Here's a search for the biaxial strain in the (001) plane at which BaSi (Cmcm) has a strain normal to the plane of −1.18 % (tolerance 0.10 %). All runs are PBE, done in SIESTA 5.4.2. The calculations can only be done at -3, -1.5, +1.5 and +3 %. Any answer has to come from that set.

The first setting tried is −3 %, which gives 1.52 %. The current value is too high, and a crystal that is stretched in a plane usually gets thinner across it. That makes −1.5 % the sensible next step. It gave 0.69 %.

From the last two runs, a linear estimate gives about +1.9 %. The next run is at +1.5 %, the closest setting available, and it gives −0.61 %. A straight-line fit to the last two runs points to about +2.8 %. The nearest setting is +3 %, with a result of −1.15 %. That sits within the tolerance of the target, so no further runs are needed. Total: four runs.